### Finding the biaxial strain in its plane at which WMoSe4 (single layer) reaches a target ionisation energy

Which biaxial strain in its plane gives WMoSe4 (single layer) an ionisation energy of 5.458 eV? We accept results within 0.006 eV. The calculations use GPAW 26.7.0 with HSE06@PBE. Before these calculations, all structures had been relaxed with LDA. We can only run the calculation at 0, +1.5, +3 and +4.5 %. No other settings are available.

We start at 0 %. The result is 5.330 eV.
The first setting lies at the end of the range. Its value is too low. So the search continues on the one side that is left, with +1.5 %. This gives 5.387 eV.
A straight line through the last two runs reaches the target at about +3.4 %. The nearest available setting is +3 %. It gives 5.454 eV.
This meets the target. The search is over after three runs.